**Finding the biaxial strain in the (100) plane that gives W4Mo (Fmmm) a chosen volume per atom**

This section searches for the biaxial strain in the (100) plane that gives W4Mo (Fmmm) a volume per atom of 15.81 Å³, within 0.02 Å³, using PET-MAD-S 1.6 in UPET. Runs are limited to -1.5, -1, -0.5 and 0 %, and no other setting can be chosen.

Our first setting is 0 %. The result is 15.91 Å³. The current value is too high. Since stretching a crystal usually gives it more volume, the next setting has to lie on the side that corrects this, which is −0.5 %. It gives 15.81 Å³. That is close enough to 15.81 Å³ to fall within the tolerance, and the search stops after two runs.